Target: an ionisation energy of 5.16 eV, within 0.06 eV. Candidates: 8 films with (001) faces that contain nitrogen. Each is calculated in turn with r2SCAN in the unnamed code.

The mean nearest-neighbour distance of each candidate is known from earlier calculations. The values are listed below.

| candidate | crystal structure | film | mean nearest-neighbour distance (Å) |
|---|---|---|---|
| Sr2NF(001) | Fd-3m | 10.6 Å | 2.544 |
| ScN(001) | rock salt | 11.3 Å | 2.198 |
| Sr10N5Cl2F3(001) | – | 13 Å, Cl at the surface | 2.572 |
| YSc2N3(001) | Cmcm | 4.7 Å | 2.136 |
| Ca2VN3(001) | C2/c | 17.2 Å | 1.981 |
| Ca2PN3(001) | Cmce | 11.2 Å | 1.878 |
| Sr10Br2N5F3(001) | – | 13 Å, Br at the surface | 2.585 |
| GeN2(001) | Pa-3 | 7.0 Å | 1.621 |

Guide for the search: earlier results for films with (001) faces that contain nitrogen. In these, the ionisation energy is mostly lower where the mean nearest-neighbour distance is larger.

1. ScN(001) is calculated first. It gives 3.67 eV.
2. Since the value is too low, GeN2(001) follows. Its mean nearest-neighbour distance of 1.621 Å is smaller. The calculation gives 5.14 eV.

This crystal is the one sought. The search ends after two runs.